**MgPbSeS (P-6m2): determination of the biaxial strain in the (0001) plane required for a specified mean nearest-neighbour distance**

We require the biaxial strain in the (0001) plane that brings the mean nearest-neighbour distance of MgPbSeS (P-6m2) to 2.7683 Å (tolerance 0.0010 Å). Runs were made with GPAW 26.7.0 at the LDA level. The settings that can be calculated are -0.8, 0, +0.8 and +1.6 %. Values in between cannot be run.

A first calculation at +0.8 % yields 2.7776 Å. The result stands too high, and stretching a crystal usually moves its atoms apart. On that basis -0.8 % is chosen next and gives 2.7585 Å.

Drawing a straight line through the two most recent results puts the target near +0.02 %. At 0 %, the closest available setting, the result is 2.7680 Å. That lies within tolerance, and no further runs are needed.

The following table summarises every run, in the sequence in which each was made.

```
strain (%)	mean nearest-neighbour distance (Å)
0.8	2.7776
-0.8	2.7585
0	2.7680
```